Among 12 crystals that contain magnesium, the one with a mean nearest-neighbour distance of 2.1607 Å is to be found, to within 0.0500 Å. The candidates are calculated one at a time in SIESTA with WC. Before the search is started, the mean atomic mass is known for every candidate, as shown below.

\begin{tabular}{lrr}
\hline
candidate & structure & mean atomic mass (u) \\
\hline
Mg3ZnO4 & Cmmm & 25.3 \\
MgZnCdS3 & P3m1 & 49.7 \\
LuMg2 & P6\_3/mmc & 74.5 \\
MgGeN2 & R-3m & 31.2 \\
Mg2SiGeO6 & C2/m & 24.5 \\
Mg3CdO4 & Cm & 31.2 \\
MgGa2Se4 & I-4 & 68.5 \\
Sr2MgB2Se6 & C2/m & 63.2 \\
Na4MgCd & I422 & 38.1 \\
MgGeH6 & R-3 & 12.9 \\
Mg2In4SbAs & Cc & 88.1 \\
Mg2ZnSnO4 & Cmmm & 37.1 \\
\hline
\end{tabular}

Earlier results for crystals that contain magnesium show that those with a higher mean atomic mass mostly have a larger mean nearest-neighbour distance. This is used to guide the choice of the next candidate.

A value of 2.0119 Å is obtained for Mg3CdO4, the first candidate. The result lies below the target. For this reason Na4MgCd is taken next, as its mean atomic mass is higher (38.1 u). A value of 3.1914 Å is obtained. A lower mean atomic mass should bring the value down, so Mg2ZnSnO4 is chosen, with 37.1 u. Its result is 2.1932 Å. With this crystal the target is reached, so no further candidates need to be calculated.